I searched 13 films that contain nitrogen for a band gap of 2.46 eV, allowing 0.10 eV. The calculations were made with r2SCAN+rVV10 in the unnamed plane-wave code, one candidate after another.

As a starting point, here are the mean nearest-neighbour distances of the candidates from earlier calculations.

```json
[
  {"candidate": "YScInN3(110)", "crystal structure": "I4mm", "film": "7.0 Å", "mean nearest-neighbour distance (Å)": 2.25},
  {"candidate": "KCSN(010)", "crystal structure": "Pbcm", "film": "9.9 Å", "mean nearest-neighbour distance (Å)": 1.70},
  {"candidate": "LaY4N5(11-20)", "crystal structure": "R-3m", "film": "5.3 Å", "mean nearest-neighbour distance (Å)": 2.33},
  {"candidate": "Si2N2O(010)", "crystal structure": "Cmc2_1", "film": "11.0 Å", "mean nearest-neighbour distance (Å)": 1.65},
  {"candidate": "SiGeN2O(010)", "crystal structure": "Cm", "film": "6.0 Å", "mean nearest-neighbour distance (Å)": 1.67},
  {"candidate": "Y2ScGaN4(11-20)", "crystal structure": "R3m", "film": "6.6 Å", "mean nearest-neighbour distance (Å)": 2.08},
  {"candidate": "WMoN2(11-20)", "crystal structure": "P3m1", "film": "4.4 Å", "mean nearest-neighbour distance (Å)": 1.96},
  {"candidate": "ZnMoN2(11-20)", "crystal structure": "P6_3/mmc", "film": "4.3 Å", "mean nearest-neighbour distance (Å)": 1.89},
  {"candidate": "RuWN(100)", "crystal structure": "P4/nmm", "film": "7.0 Å", "mean nearest-neighbour distance (Å)": 2.18},
  {"candidate": "Al2PN(11-20)", "crystal structure": "P3m1", "film": "7.0 Å", "mean nearest-neighbour distance (Å)": 1.96},
  {"candidate": "ScN(110)", "crystal structure": "zinc blende", "film": "8.6 Å", "mean nearest-neighbour distance (Å)": 2.05},
  {"candidate": "YScIn2N4(11-20)", "crystal structure": "–", "film": "7 Å, Y at the surface", "mean nearest-neighbour distance (Å)": 2.10},
  {"candidate": "ScInN2(110)", "crystal structure": "P4/mmm", "film": "11.4 Å", "mean nearest-neighbour distance (Å)": 2.24}
]
```

Earlier results for films that contain nitrogen show that those with a larger mean nearest-neighbour distance mostly have a smaller band gap. I used this to guide the choice of candidates.

1. The first calculation, for ScInN2(110), gave 0.38 eV.
2. This value is too low. A smaller mean nearest-neighbour distance was called for, so I chose ZnMoN2(11-20), at 1.89 Å, which gave 0.25 eV.
3. Against the rule of thumb, ZnMoN2(11-20) took the value away from the target, which shows that the mean nearest-neighbour distance is not all that counts. The search continued from there. To bring the value up, the next crystal needed a smaller mean nearest-neighbour distance. I took SiGeN2O(010), with 1.67 Å, and the result was 2.43 eV.

This is the crystal I was looking for, so the search ends here.